**Among crystals of space group C222: which crystal has the effective hole mass we need**

Here we search 9 crystals of space group C222 for an effective hole mass of 1.105 mₑ. The tolerance is 0.020 mₑ. We calculate one candidate after the other with r2SCAN in VASP. We already know the band gap of each candidate from earlier calculations:

| candidate | band gap (eV) |
|---|---|
| Ga4B2SbAsP4 | 0.381 |
| Y2Sc5GaN8 | 0.748 |
| ZnCd3HgTe4Se | 0.742 |
| Ga6AsP5 | 1.777 |
| Y2Sc5AlN8 | 0.585 |
| Al2GaN3 | 3.827 |
| Y2Sc5InN8 | 0.891 |
| MgZnCd3Te4Se | 1.445 |
| ZnBe2H6 | 5.685 |

Among crystals of space group C222, a larger band gap mostly goes with a larger effective hole mass, according to earlier results. That helps us pick the next candidate.

Our first calculation is for Y2Sc5GaN8. It gives 0.371 mₑ. That is too low. So next we pick a crystal with a larger band gap: ZnBe2H6, at 5.685 eV. It gives 1.115 mₑ. This is the crystal we were looking for.